## Looking through crystals that contain oxygen for a suitable band gap

There are 11 crystals that contain oxygen to choose from, and the one wanted has a band gap of 3.73 eV, to within 0.20 eV. Its band gap is found by calculations with WC in ABINIT 10.8.3, done for one candidate after another. Before these calculations, the crystal structures were relaxed with LDA, which is another method.

The mean atomic mass of each candidate is already known and is listed in the table below.

| candidate | structure | mean atomic mass (u) |
|---|---|---|
| VO2 | rutile | 27.65 |
| WO2 | rutile | 71.95 |
| HfO2 | rutile | 70.16 |
| BaZrO3 | cubic perovskite | 55.31 |
| ZrO2 | I4_1/amd | 41.07 |
| HfWO4 | I-4m2 | 71.05 |
| SiO2 | P3_121 | 20.03 |
| SnO2 | rutile | 50.24 |
| BaPbO3 | cubic perovskite | 78.51 |
| BaSnO3 | cubic perovskite | 60.81 |
| ZrO2 | rutile | 41.07 |

Among crystals that contain oxygen, the band gap has mostly been found to decrease as the mean atomic mass becomes higher in earlier results, so this helped decide which candidate to try next. The search starts with HfWO4, which gives 0.00 eV. This is too low, so the next candidate has a lower mean atomic mass: ZrO2 (rutile), with 41.07 u. It gives 3.65 eV. This result is close enough to the target of 3.73 eV, so the search ends with this crystal after two runs.